**The maximum zone-centre phonon frequency without LO shift of ScAlN2 (P4/mmm) as a function of the biaxial strain in the (110) plane**

The task is to find the biaxial strain in the (110) plane that brings the maximum zone-centre phonon frequency without LO shift of ScAlN2 (P4/mmm) to 643.6 cm⁻¹, within 3.0 cm⁻¹. Each run is a calculation with LDA in CP2K 2026.2. Runs are possible at -1.6, -0.8, 0, +0.8 and +1.6 %, and at no other setting.

At 0 %, the starting point, the value is 654.3 cm⁻¹. So far the value is too high. To learn which way to go, we calculate at -1.6 % as well. This gives 693.3 cm⁻¹. Drawing a straight line through the last two points, we expect the target near +0.44 %. The run at +0.8 %, the nearest setting, gives 636.9 cm⁻¹. The settings 0 % and +0.8 % are neighbours, and the target of 643.6 cm⁻¹ lies between their results. Neither result is within the tolerance. The closest is +0.8 %, with 636.9 cm⁻¹. A straight line between the two results reaches the target at about +0.49 %.